Point defects in crystals that contain selenium: selection by change in volume per atom

Among 14 point defects in crystals that contain selenium, one is sought whose change in volume per atom equals 1.39 % within 0.10 %. Each candidate is calculated in turn with PBE+D3(BJ) in VASP.

The following table summarizes the distance to the site's neighbours of the candidates, as obtained in earlier calculations.

```
candidate,crystal structure,defect,mean distance to neighbours (Å)
ScSbTe2Se,Cm,"Pb-doped, cell of 30 atoms",3.3285
NbSe2,P-6m2,"S-doped, cell of 36 atoms",2.4670
MoSe2,P6_3/mmc,"Fe-doped, cell of 24 atoms",2.4541
BiSbSe2I2,Pmn2_1,"Te-doped, cell of 24 atoms",2.9484
WMoSeS3,Pm,"P-doped, cell of 24 atoms",2.4071
WSeS,P-6m2,"As-doped, cell of 24 atoms",2.5431
ZrSeS,P3m1,"Cl-doped, cell of 27 atoms",2.6961
InSb3Te3Se3,R3m,8.33% Sn,2.9672
ZrSe2,CdI2 type,"Sn-doped, cell of 27 atoms",2.7385
W2Mo2SeS7,P3m1,"Cl-doped, cell of 48 atoms",2.4979
PtTeSe,P3m1,16.7% P,2.4506
Ti2TeSe2S,P-3m1,8.33% P,2.3820
NbSn3Se2S6,P-3m1,"Br-doped, cell of 36 atoms",2.8677
HfSeS,P-6m2,"Te-doped, cell of 24 atoms",2.8837
```

Earlier results for point defects in crystals that contain selenium indicate that the distance to the site's neighbours and the change in volume per atom mostly rise together. Candidates with a larger distance to the site's neighbours are therefore expected to have a larger change in volume per atom.

Starting with Sn-doped ZrSe2, the search obtains a change in volume per atom of 0.73 %. Since the result is below the target, a crystal with a larger distance to the site's neighbours is chosen next. This is Te-doped HfSeS, whose distance to the site's neighbours is 2.8837 Å, and its result is 1.36 %. That result is within the tolerance, so this is the crystal that was sought.